Using SCAN in GPAW, we determine at which biaxial strain in the (0001) plane the band gap of HfSiC2 (P6_3mc) comes to 0.957 eV, within 0.020 eV. Before these calculations, the structures had been relaxed with another method, PBEsol. Keep in mind that runs exist only for -2.25, -1.5, -0.75 and 0 %, so the answer must be one of these settings.

A first calculation at 0 % yields 1.347 eV. The search began at one boundary of the settings, where the value proved too high. Moving to the only side left, it tries -0.75 % and finds 1.213 eV. A straight line through the last two runs reaches the target at about -2.18 %. The nearest available setting is -2.25 %, which gives 0.956 eV. That result is close enough to the target of 0.957 eV, and no further runs are needed.